Density of Bi2Se3 (R-3m) as a function of biaxial strain in the (0001) plane

At which biaxial strain in the (0001) plane does Bi2Se3 (R-3m) attain a density of 7.59 g/cm³, to within 0.01 g/cm³? This was determined from PBE+D3(BJ) calculations performed with VASP. Calculations are available only at the following settings: -2, -1, 0, +1 and +2 %.

At 0 %, the calculation gives 7.71 g/cm³. Because stretching a crystal usually lowers its density, a value that is too high indicates on which side the target lies. The next run was therefore made at +1 % and yielded 7.65 g/cm³. A straight line through the last two runs reaches the target at about +2.0 %. The nearest available setting, +2 %, gives 7.59 g/cm³. With the target of 7.59 g/cm³ reproduced within the tolerance, the search is complete.